We search 10 films with (100) faces that contain oxygen for one with a maximum atomic spin moment of 0.322 μB, give or take 0.050 μB, running PBE in GPAW for one candidate at a time.

Earlier calculations give the density of states near the Fermi level for each candidate, listed in the table below.

```
candidate      crystal structure                    film  DOS within 0.2 eV of the Fermi level (states/eV per atom)
MgCu2O3(100)                Pmmn                   6.1 Å                                                      0.499
CrMoO4(100)                 Cmmm                  13.0 Å                                                      0.416
LaCeTeO2(100)               I4mm                   4.1 Å                                                      1.973
TaVO4(100)                  Cmmm                   6.6 Å                                                      0.278
V2SO3(100)                     –   9 Å, S at the surface                                                      0.380
TiTaO4(100)                I-4m2                   3.9 Å                                                      0.470
V2SeO3(100)                    –  9 Å, Se at the surface                                                      0.464
VO2(100)                P4_2/mnm                   6.9 Å                                                      0.407
TiVO4(100)               P-42_1m                   4.6 Å                                                      0.351
PtRuO4(100)                 Cmmm                   9.7 Å                                                      0.587
```

Earlier results for films with (100) faces that contain oxygen show that those with a higher density of states near the Fermi level mostly have a smaller maximum atomic spin moment. This guides the choice of candidates.

First candidate: TaVO4(100). Its maximum atomic spin moment comes out at 1.528 μB.

We need a lower value and turn to PtRuO4(100), with a higher density of states near the Fermi level of 0.587 states/eV per atom. It returns 0.304 μB.

That matches 0.322 μB, and the search ends with this crystal after two runs.